Which pressure gives CaAg2S2 (P-3m1) a median optical transition energy of 6.414 eV, within 0.020 eV? Calculations with r2SCAN (shifted to the HSE03 gap), carried out in VASP 6.6.1, settle this. Calculations are available only at 0, 5, 10 and 20 GPa.

The search begins at 0 GPa, which yields 6.162 eV.

The opening run, at an outermost setting, returned a value below the target. All remaining candidates lie on one side of it. The search continues with 10 GPa, which gives 6.404 eV. This meets the target of 6.414 eV within the tolerance. Two runs were needed in total.